This search looks for the pressure that gives WMoO6 (Pmm2) a mean nearest-neighbour distance of 1.814 Å, within 0.001 Å. All runs use PBE in VASP. Calculations can be done for 0, 5, 10 and 20 GPa and for no other settings.

Run 1, at 0 GPa: 1.824 Å. The result is too high. From physics, pressure usually brings the atoms closer together. That points to 5 GPa as the next setting. 5 GPa gives 1.820 Å.

Drawing a straight line through the two latest runs points to about 12.5 GPa. So the next run is at 10 GPa, which gives 1.814 Å. This lies within the tolerance. The search ends.

Here are the runs, in the order in which they were done.

| pressure (GPa) | mean nearest-neighbour distance (Å) |
|---|---|
| 0 | 1.824 |
| 5 | 1.820 |
| 10 | 1.814 |